# Screening crystals of space group R-3 for a target formation energy

Among 12 crystals of space group R-3, we search for one with a formation energy of −0.51 eV/atom, within 0.10 eV/atom. Candidates are calculated one at a time with PBEsol in VASP.

From earlier calculations, the candidates have the following volumes per atom.

```
candidate   volume per atom (Å³)
SnPb6S7                    25.40
LiNbF3                     10.49
MnFeC2O6                    9.68
CaLa2TiO6                  13.40
Mo6SbTe8                   23.98
VTlO3                      24.10
Na2NbSbO6                  11.73
VInO3                      23.97
VGaO3                       9.84
Ta3Nb3GaPt                 16.86
NdMo6Se8                   20.06
La2MgGeO6                  11.62
```

The choice is guided by earlier results for crystals of space group R-3: where the volume per atom is larger, the formation energy is mostly higher as well.

The formation energy of Na2NbSbO6, the first candidate, comes out as −2.14 eV/atom.

This is too low, so a crystal with a larger volume per atom is next: NdMo6Se8, at 20.06 Å³. It gives −0.77 eV/atom.

Too low, so we move to a larger volume per atom: VInO3, with 23.97 Å³, gives −1.76 eV/atom.

The result for VInO3 runs against the rule of thumb and away from the target, showing that more than the volume per atom counts. The search goes on. Since the value falls short of the target, SnPb6S7 follows, with a larger volume per atom (25.40 Å³) and a result of −0.54 eV/atom.

This crystal satisfies the target within tolerance and is the one sought.